This search looks for the biaxial strain in the (001) plane that gives IrO2 (rutile) a mean nearest-neighbour distance of 1.942 Å, to within 0.002 Å. Each run is a PBEsol calculation in VASP. Runs can be made at -1.5, -0.75, 0, +0.75 and +1.5 % only.

A first calculation at 0 % yields 1.959 Å. The result so far was too high. Since stretching a crystal usually moves its atoms apart, the next run used -1.5 %. It gave 1.941 Å. This is close enough to the target. The search took two runs in all.